The question is which biaxial strain in the (010) plane gives Si5GeN8 (Pm) a band gap of 3.5 eV, within a tolerance of 0.1 eV. Each step is a calculation with PBEsol, carried out in VASP. Because runs can only be performed at -3, -2, -1 and 0 %, the question comes down to choosing among these settings.

Starting at 0 %, the calculation returns 4.0 eV. The search began at the edge of the range, where the result turned out too high. That narrowed the options to settings on one side only, and the following run, with -2 %, gives 3.7 eV. On a linear estimate, the target lies at about -3.3 %. The nearest setting that can be used is -3 %, and it gives 3.5 eV. With that, the target of 3.5 eV is met within the tolerance, and three runs turned out to be enough.